### The band gap of MgZnO2 (Pmma) as a function of biaxial strain in the (100) plane

The aim was to find the biaxial strain in the (100) plane at which the band gap of MgZnO2 (Pmma) came to 1.47 eV, within 0.02 eV. The runs used LDA in GPAW 26.7.0. The calculations started from structures that had already been relaxed with PBE+D3(BJ). Only a fixed set of settings was available for the simulations: -2, -1, 0, +1 and +2 %.

The initial run was made at -1 % and gave 1.58 eV.

Too high, and with only one point the direction was unknown. A second run at -2 % gave 1.68 eV.

A linear estimate from the last two runs put the target near +0.1 %, so the run was made at 0 %, the closest setting available. It gave 1.48 eV.

The value was within the tolerance of the target, which ended the search after three runs.

All of these runs are collected in the following table, in the order they were carried out.

| strain (%) | band gap (eV) |
|---|---|
| -1 | 1.58 |
| -2 | 1.68 |
| 0 | 1.48 |